**Adjusting biaxial strain in the (001) plane to reach a chosen mean nearest-neighbour distance in VAlFe2 (Heusler)**

Aim: find the biaxial strain in the (001) plane at which the mean nearest-neighbour distance of VAlFe2 (Heusler) reaches 2.477 Å, within 0.001 Å. Calculations with PET-OMat-S in UPET 0.3.1 answer this. The available settings are -1, -0.5, 0, +0.5 and +1 %. No other setting can be run.

At 0 %, the first run gives 2.469 Å.

The value so far is too low. Since stretching a crystal usually moves its atoms apart, the next setting is +1 %. It gives 2.480 Å.

Drawing a straight line through the last two results points to about +0.73 %. The next run is at +0.5 %, the nearest possible. It gives 2.475 Å.

Between +0.5 % and +1 % there is no further setting. The target 2.477 Å lies between their results. Neither is within the tolerance. We report +0.5 % as the closest, with 2.475 Å. A straight line through the two results gives about +0.70 %.